There are 11 crystals with the rock-salt structure. We need one with a band gap of 4.5 eV within 0.4 eV. Each candidate is run separately with GLLB-SC in GPAW. Geometry relaxation was done with a different method, PBE, before these calculations. The mean atomic mass of each candidate is already known:

<table>
<tr><th>candidate</th><th>mean atomic mass (u)</th></tr>
<tr><td>NaCl</td><td>29</td></tr>
<tr><td>LiF</td><td>13</td></tr>
<tr><td>NaBr</td><td>51</td></tr>
<tr><td>YN</td><td>51</td></tr>
<tr><td>RbF</td><td>52</td></tr>
<tr><td>NaF</td><td>21</td></tr>
<tr><td>AgI</td><td>117</td></tr>
<tr><td>MgSe</td><td>52</td></tr>
<tr><td>SrSe</td><td>83</td></tr>
<tr><td>AgBr</td><td>94</td></tr>
<tr><td>CaTe</td><td>84</td></tr>
</table>

Earlier results for crystals with the rock-salt structure show that a higher mean atomic mass mostly goes with a smaller band gap. This guides the choice.

First candidate: CaTe. Its band gap is 3.2 eV. Below target. Next candidate: SrSe, whose mean atomic mass is lower at 83 u. Result: 4.5 eV. This crystal fits the target 4.5 eV. The search ends here, after two runs.